For NaZnAs (P4/nmm), we want the biaxial strain in the (001) plane that gives a minimum optical phonon frequency of 59 cm⁻¹ within 1 cm⁻¹. Calculations with PBEsol in VASP settle this. Keep in mind that runs can be done only at -2.25, -1.5, -0.75 and 0 %.

The first run, at -0.75 %, gives 64 cm⁻¹.

Too high so far, and with one point the direction is unknown. The run at 0 % gives 59 cm⁻¹.

This meets the target of 59 cm⁻¹ within the tolerance, so no further runs are needed. In total the search took two runs.